## Finding the pressure that gives In2Te3 (R-3m) a target lattice parameter a

Here I determine, with r2SCAN+D3(BJ) calculations in the unnamed plane-wave code, the pressure at which In2Te3 (R-3m) has a lattice parameter a of 4.268 Å within 0.002 Å. I could only run the calculations at 0, 0.5, 1 and 2 GPa.

Starting at 2 GPa, I get 4.225 Å. The last result was too low. Since pressure usually shortens the lattice parameters, the target lies toward 0.5 GPa, and that run gave 4.257 Å. The last two runs, joined by a straight line, point to about −0.02 GPa. I take 0 GPa as the nearest setting and obtain 4.268 Å. This result is within the tolerance, which ends the search after three runs.